The question addressed here is which of 9 films that contain arsenic reaches an ionisation energy of 5.326 eV, allowing a deviation of 0.020 eV. Candidates were calculated singly with PBE+D3(BJ) in VASP. The crystal structures used here had previously been relaxed with r2SCAN. For each candidate, the band gap has already been calculated. These values are collected below.

| candidate | crystal structure | film | band gap (eV) |
|---|---|---|---|
| Ga2BAs3(11-20) | P3m1 | 7.7 Å | 0.77 |
| Al5AsP4(100) | Imm2 | 7.8 Å | 1.43 |
| Al5SbAs3P(11-20) | R3m | 6.1 Å | 0.18 |
| GaAs(11-20) | wurtzite | 6.1 Å | 0.90 |
| AlGaInAs3(11-20) | P3m1 | 4.1 Å | 1.76 |
| AlGaIn4As6(010) | Cm | 18.9 Å | 0.52 |
| Al4Sb3As(11-20) | R3m | 6.4 Å | 0.17 |
| GaInAs2(11-20) | R3m | 12.5 Å | 0.73 |
| AlGa2Sb2As(010) | Imm2 | 8.6 Å | 0.71 |

For films that contain arsenic, earlier results indicate that the ionisation energy is mostly higher where the band gap is larger. The choice of candidates follows this tendency.

A first calculation on Ga2BAs3(11-20) yields 4.976 eV. As the result falls short of the target, the search moves to a larger band gap. The next candidate, Al5AsP4(100) (1.43 eV), yields 5.663 eV. The next candidate is GaAs(11-20), selected for its smaller band gap of 0.90 eV, since the previous value was too high. Its result is 5.322 eV. This is the crystal that was looked for, and the search concludes after three runs.